Finding the biaxial strain in the (100) plane that gives ZrHfTi2O8 (C222) a desired in-plane stress

The question addressed here is at which biaxial strain in the (100) plane the in-plane stress of ZrHfTi2O8 (C222) reaches -2.390 GPa, within 0.400 GPa, and it is answered by r2SCAN calculations in VASP. Calculations are available only at -2, -1, +1 and +2 %, so the answer can be given only in terms of these settings.

The search begins at +2 %, where the calculation yields 4.101 GPa.

It is established that more stretching needs more tensile stress. As the value found up to this point is too high, the search continued at -1 %, where the calculation gave -2.117 GPa. This meets the target: at -1 % the value is -2.117 GPa, reached after two runs in total.